## Screening crystals of three elements by density

The task is to find which of 10 crystals of three elements has a density of 7.48 g/cm³, within 0.10 g/cm³. The density is calculated for one candidate at a time, with r2SCAN in the unnamed code.

Each candidate's mean atomic mass is given in the following table.

| candidate | structure | mean atomic mass (u) |
|---|---|---|
| TaAl6W | Cmmm | 65.8 |
| SrNb6O16 | Amm2 | 39.2 |
| V6CoRh | Pm-3 | 58.4 |
| LaGaRu | P4/nmm | 103.2 |
| NbSiC2 | R3m | 36.3 |
| Ga4AsN3 | P-43m | 49.5 |
| CaAgAs | P6_3/mmc | 74.3 |
| LaRh3B | Pm-3m | 91.7 |
| Ge2SiN4 | R3m | 32.8 |
| Co2NiSi6 | I4/mmm | 38.3 |

Among crystals of three elements, a higher mean atomic mass mostly goes with a higher density. Earlier results show this. The choice of candidate follows from it. The first candidate is CaAgAs. Its density comes out at 5.52 g/cm³. Too low. The next pick is LaGaRu, whose mean atomic mass is higher, at 103.2 u. The result is 7.47 g/cm³. This is the crystal sought. The search is complete.